Our goal here: a volume per atom of 11.287 Å³ for HfO2 (P4_2/nmc), within 0.020 Å³, by choosing the right biaxial strain in the (001) plane. All runs are done with SevenNet-0+D3(BJ) in SevenNet 0.13.0. Calculations are limited to this set: -0.75, 0, +0.75 and +1.5 %.

Starting at +0.75 %, we obtain 11.147 Å³. We know that stretching a crystal usually gives it more volume. With the current value too low, that points towards +1.5 %, and the run there gives 11.276 Å³. The result lies within the tolerance, which completes the search.